**Screening crystals with the rock-salt structure for maximum zone-centre phonon frequency without LO shift**

Which of 8 crystals with the rock-salt structure has a maximum zone-centre phonon frequency without LO shift of 513.93 cm⁻¹, within 10.00 cm⁻¹? The maximum zone-centre phonon frequency without LO shift is calculated with PW91 in SIESTA, one candidate at a time. For each candidate, the bulk modulus is known from earlier calculations:

| candidate | bulk modulus (GPa) |
|---|---|
| GaAs | 72.6 |
| ZrAs | 122.7 |
| AlAs | 82.5 |
| HfN | 273.9 |
| NbC | 301.0 |
| ZrN | 252.7 |
| TiN | 278.0 |
| ZrSi | 115.3 |

Earlier results for crystals with the rock-salt structure show that those with a higher bulk modulus mostly have a higher maximum zone-centre phonon frequency without LO shift. This trend guided the choice of candidates.

The first candidate is ZrSi, with a maximum zone-centre phonon frequency without LO shift of 350.25 cm⁻¹.

Too low, so the search moves to a higher bulk modulus. HfN, with 273.9 GPa, gives 463.69 cm⁻¹.

Since the value is below the target, NbC is chosen for its higher bulk modulus of 301.0 GPa. Its result is 519.24 cm⁻¹.

This crystal satisfies the target, and no further candidates are needed.